We have 12 crystals that contain arsenic to choose from. We want one with a density of 2.64 g/cm³, give or take 0.10 g/cm³. Each candidate is calculated in turn with rVV10 in the unnamed code.

The table below gives the known mean atomic mass of each candidate.

| candidate | mean atomic mass (u) |
|---|---|
| ZnGa2SiAs4 (I-42m) | 66.57 |
| Al2B4AsN5 (Cm) | 20.18 |
| ZrPtAs2Br2 (Pm) | 99.33 |
| AlB2AsN2 (Cm) | 25.26 |
| PbAs2Te2S2 (R-3m) | 96.62 |
| MgAsSe3 (R-3) | 67.23 |
| As4Te3S3 (C2/m) | 77.87 |
| BAs (P6_3/mmc) | 42.87 |
| Mg2AsPSe6 (R3) | 62.83 |
| AsPTe3 (P2/m) | 97.74 |
| Al2B2AsN3 (P-6m2) | 24.07 |
| AlBAs2 (P-6m2) | 46.91 |

Among crystals that contain arsenic, a higher mean atomic mass mostly goes with a higher density, according to earlier results. That helps us pick the next candidate.

The first candidate is AsPTe3. Its density comes out as 5.69 g/cm³.

This is too high, so we go to a crystal with a lower mean atomic mass. That is BAs, with 42.87 u. Its result is 3.77 g/cm³.

Too high. The next candidate should have a lower mean atomic mass. We choose Al2B4AsN5, whose mean atomic mass is 20.18 u, and get 2.59 g/cm³.

Al2B4AsN5 gives 2.59 g/cm³. That meets the target of 2.64 g/cm³. It took three runs.